The question was which share of Al replaced by Sc brings the volume per atom of Al3GaIn2N6 (P31m) to 12.56 Å³, give or take 0.10 Å³. I answered it with PBE runs in VASP 6.6.1. Keep in mind that the settings are limited to 0, 33.3, 66.7 and 100 %.

At 66.7 %, the result was 13.79 Å³. That was above the target, and one run can't show the direction. A second run at 33.3 % gave 13.12 Å³. From the last two runs, a linear estimate gives roughly 5 %. So I ran 0 %, the nearest setting. That gave 12.52 Å³. This lies within the tolerance of the target. The search took three runs.